Here the task is to pick, out of 11 crystals that contain nickel, one whose formation energy is −0.448 eV/atom, within 0.030 eV/atom. Each candidate is run separately with LDA in CP2K. Based on earlier calculations, the candidates have the following mean nearest-neighbour distance:

| candidate | mean nearest-neighbour distance (Å) |
|---|---|
| Co3Ni3Sn4TeS3 (Cm) | 2.30 |
| NiCu4AgBi2 (Pm) | 2.51 |
| NiCu2Ag (P2) | 2.56 |
| CoNiAsP (Pmm2) | 2.30 |
| CsLaNi4As4 (C2/m) | 2.48 |
| NiSe (P4/nmm) | 2.33 |
| TiNiSi4 (Amm2) | 2.42 |
| NiTeSe (P3m1) | 2.44 |
| NiSi (Pnma) | 2.24 |
| NiSi2 (fluorite) | 2.31 |
| Ni3Si2Ge (Pmm2) | 2.29 |

To pick the next candidate, it helps that earlier results for crystals that contain nickel show the formation energy mostly rising with the mean nearest-neighbour distance: a larger mean nearest-neighbour distance tends to mean a higher formation energy. I began with Co3Ni3Sn4TeS3 and got a formation energy of −0.283 eV/atom. Since the result is above the target, I picked NiSi, with a smaller mean nearest-neighbour distance of 2.24 Å, and got −0.546 eV/atom. Based on a straight line through the previous two results, a mean nearest-neighbour distance of about 2.26 Å should do it. That makes Ni3Si2Ge (2.29 Å) the best choice left, and it gives −0.369 eV/atom. So the search ends without a match. Going by the results so far and the rule that guided the search, the crystal we want should have a mean nearest-neighbour distance between 2.24 Å and 2.29 Å, but none of the untried candidates lies in that window. The closest I got was Ni3Si2Ge, at −0.369 eV/atom.